# A screen of crystals that contain silicon for a target phonon-limited resistivity at 300 K

The search covers 12 crystals that contain silicon. Its aim is a phonon-limited resistivity at 300 K of 19.5 μΩ cm, within 2.0 μΩ cm. Each step is one calculation with r2SCAN in the unnamed plane-wave code.

Each candidate has a Drude plasma energy from earlier calculations. These values are collected in the table.

\begin{tabular}{lr}
\hline
candidate & Drude plasma energy (eV) \\
\hline
Sc2AlSi2 (Immm) & 4.324 \\
ZrTiSi4 (Amm2) & 2.831 \\
W2SiB (P-6m2) & 4.686 \\
CoPtSi (half-Heusler) & 6.296 \\
TaSiSb (P4/nmm) & 2.473 \\
ScIrSi3 (I4mm) & 4.079 \\
HfCu2Si2 (I4/mmm) & 3.213 \\
TiMoSi4 (C2/m) & 4.804 \\
ZrTa2MoSi2 (Fmm2) & 2.978 \\
Ti2SiN (R3m) & 4.812 \\
HfNi2Si2 (I4/mmm) & 5.502 \\
AlRu2Si (P4/mmm) & 6.668 \\
\hline
\end{tabular}

Among crystals that contain silicon, a higher Drude plasma energy mostly goes with a lower phonon-limited resistivity at 300 K. This rule comes from earlier results. It is used to pick the next candidate. The search starts with ScIrSi3. The result is 36.0 μΩ cm. The value is too high. The search moves to a higher Drude plasma energy. For CoPtSi, with 6.296 eV, the result is 4.0 μΩ cm. If the last two results are joined by a straight line, the target corresponds to a Drude plasma energy of roughly 5.222 eV. Among those not yet calculated, HfNi2Si2 (5.502 eV) is nearest, and the result is 12.1 μΩ cm. The last two results, joined by a straight line, suggest a Drude plasma energy of about 4.777 eV. Among those left, TiMoSi4 (4.804 eV) is closest, and it gives 15.0 μΩ cm. This is below the target. The next candidate should have a lower Drude plasma energy. The choice is Sc2AlSi2 (4.324 eV), which gives 19.3 μΩ cm. This crystal is the one that was looked for.